At which shear strain between [0001] and [1-100] does HfTa2SiC2 (P3m1) have a mean nearest-neighbour distance of 2.291 Å, within 0.001 Å? To find out, we run PET-OMat-S calculations in UPET 0.3.1 at several settings. Calculations are available only at 0, +1.5, +3 and +4.5 %, so the answer has to be chosen from among these settings.

We begin at 0 % and obtain 2.298 Å. We started at one end of the available settings, and the value there is too high. Only the settings on the opposite side can help, so the next run uses +1.5 % and yields 2.291 Å. That is close enough to the target, and the search is complete after two runs.